At what share of N replaced by P does the mean nearest-neighbour distance of BN (wurtzite) reach 1.613 Å, to within 0.020 Å? Calculations with LDA in the unnamed code answer the question. The choice is limited, as the calculations can be carried out only at 0, 25, 50, 75 and 100 %.

A first calculation at 100 % comes out at 1.939 Å. The search began at an extreme setting, and the result came out too high. That leaves settings on one side only. Trying 50 % next gives 1.681 Å.

That moved in the right direction but fell short, so we go further, to 25 %, and get 1.614 Å. That is within the tolerance, so the search stops here.

For reference, all the runs are gathered in the table that follows, in the order they were made.

| share replaced (%) | mean nearest-neighbour distance (Å) |
|---|---|
| 100 | 1.939 |
| 50 | 1.681 |
| 25 | 1.614 |